Question: at which strain along [100] under uniaxial stress does the Fermi velocity of Cr2Al (I4/mmm) reach 3.034 ×10⁵ m/s, within 0.004 ×10⁵ m/s? Answered by calculations with r2SCAN in the unnamed plane-wave code. Available settings for the runs: -2, -1, 0, +1 and +2 %. No other values can be run.

Run 1, at 0 %, gives 3.022 ×10⁵ m/s. With the value too low and only one run so far, the next run is at +2 %. It gives 2.959 ×10⁵ m/s. Direction reversed: run at -2 %, giving 3.043 ×10⁵ m/s.

Since the target falls between the results at -2 % and 0 %, the next run is at -1 %. It gives 3.033 ×10⁵ m/s. That meets the target 3.034 ×10⁵ m/s within tolerance. Search stopped after four runs. The interpolated setting for exactly 3.034 ×10⁵ m/s is about -1.10 %.